We searched 13 crystals that contain silicon for one with a minimum direct gap of 3.623 eV, within 0.100 eV. Each candidate was calculated in turn with WC in FLEUR MaX-R8.1. The structures used here had been relaxed with PBEsol. The table gives the mean atomic mass, known beforehand for all candidates.

| candidate | structure | mean atomic mass (u) |
|---|---|---|
| Si3SnC4 | P3m1 | 31.4 |
| Si3PbC4 | P3m1 | 42.4 |
| Si3Ge5 | P3m1 | 55.9 |
| Si3GeO8 | P2/m | 23.7 |
| Ti2Pt2SiGe | P-4m2 | 97.8 |
| SnSiO4 | I4_1/amd | 35.1 |
| Si3GeO8 | Cmmm | 23.7 |
| Ti2Si3C5 | P3m1 | 24.0 |
| NbCoSi | half-Heusler | 60.0 |
| Ru2SiGe | P2_1 | 75.7 |
| HfSiO4 | Cmmm | 45.1 |
| CdCu2SiTe4 | I-42m | 97.2 |
| HfPdSi | half-Heusler | 104.3 |

Earlier results for crystals that contain silicon show that those with a higher mean atomic mass mostly have a smaller minimum direct gap. We used this to guide the choice.

The first calculation, for Ti2Pt2SiGe, gives 0.898 eV. To raise the result, we chose Si3SnC4, whose mean atomic mass is lower (31.4 u). This gives 2.518 eV. The result falls short of the target. Si3GeO8 (P2/m), with its lower mean atomic mass of 23.7 u, gives 3.679 eV. This crystal meets the target of 3.623 eV, and the search ends.